Selection of a crystal with a target band gap from crystals that contain aluminium

Which of 17 crystals that contain aluminium has a band gap of 9.115 eV, within 0.100 eV? The candidates are calculated one by one with r2SCAN in VASP.

Values of the mean nearest-neighbour distance, known from earlier calculations, are tabulated below for all candidates.

| candidate | structure | mean nearest-neighbour distance (Å) |
|---|---|---|
| VMnAlB2 | C2/m | 2.01 |
| Al6As5N | P31m | 2.22 |
| Ti4AlSi3 | I4/mmm | 2.74 |
| V2AlCu | P3m1 | 2.62 |
| Al6GaBP8 | P1 | 2.25 |
| AlGaIn2N4 | I-4 | 1.97 |
| AlIn2Sb3 | C222_1 | 2.73 |
| AlAgSe2 | I-42d | 2.46 |
| AlIn4P5 | R3m | 2.49 |
| AlIn5As4N2 | Pmm2 | 2.30 |
| Nb15Al | Pm-3m | 2.84 |
| AlF3 | R-3c | 1.80 |
| Sc2AlGa2N5 | R3m | 2.13 |
| Al3In3WO12 | R3 | 1.92 |
| AlIn2Sb2As | I-4m2 | 2.68 |
| Al4AsN3 | Pm-3m | 2.22 |
| Al4Ni3Rh | Im-3m | 2.51 |

In earlier results for crystals that contain aluminium, the mean nearest-neighbour distance and the band gap mostly move in opposite directions: a larger mean nearest-neighbour distance goes with a smaller band gap. This is used to select candidates.

For AlIn4P5, the first candidate, the calculated band gap is 1.390 eV.

As the value falls short of the target, the next candidate is chosen with a smaller mean nearest-neighbour distance. This is Al3In3WO12 (1.92 Å), which yields 3.468 eV.

The result lies below the target. Moving to a smaller mean nearest-neighbour distance, the next candidate is AlF3, at 1.80 Å, and it gives 9.102 eV.

The result matches the target of 9.115 eV, so this is the crystal that was looked for.